Which of 13 crystals of three elements has a band gap of 4.289 eV, within 0.200 eV? The band gap is calculated for one candidate at a time, with G0W0@PBE in VASP 6.6.1. Structures come from an earlier relaxation with PBE. The mean atomic mass is already known for every candidate:

| candidate | structure | mean atomic mass (u) |
|---|---|---|
| Ca2SiO4 | I4/mmm | 24.61 |
| In3SbS4 | I-43m | 74.31 |
| GeSnO4 | P-42_1m | 42.56 |
| SiPbC2 | I-42d | 64.83 |
| Ga4AsP3 | Amm2 | 55.84 |
| Zr2GeO6 | C2 | 39.01 |
| MgTiO3 | P4mm | 24.03 |
| ScGaO3 | R3c | 32.54 |
| PbCO3 | R3m | 53.44 |
| MgSnO3 | R-3 | 38.20 |
| TaGaC2 | P6_3mc | 68.67 |
| InPS4 | I-4 | 45.67 |
| NaClO4 | Cmcm | 20.41 |

Earlier results for crystals of three elements show a trend. Those with a higher mean atomic mass mostly have a smaller band gap. This guides the choice of the next candidate. The first candidate is MgTiO3. Its band gap comes out as 4.668 eV. Too high. So the next pick has a higher mean atomic mass. ScGaO3, with 32.54 u, gives 5.225 eV. The rule of thumb fails for ScGaO3. Other factors besides the mean atomic mass matter. The search continues. Since the result was too high, the next candidate needed a higher mean atomic mass. I chose Zr2GeO6, with 39.01 u, and got 6.462 eV. The result for Zr2GeO6 moved away from the target, against the rule of thumb. The mean atomic mass is not all that counts. The search goes on. Since the result is too high, PbCO3 follows, its mean atomic mass being higher at 53.44 u. It gives 4.319 eV. This is the crystal the search was for. The search ends.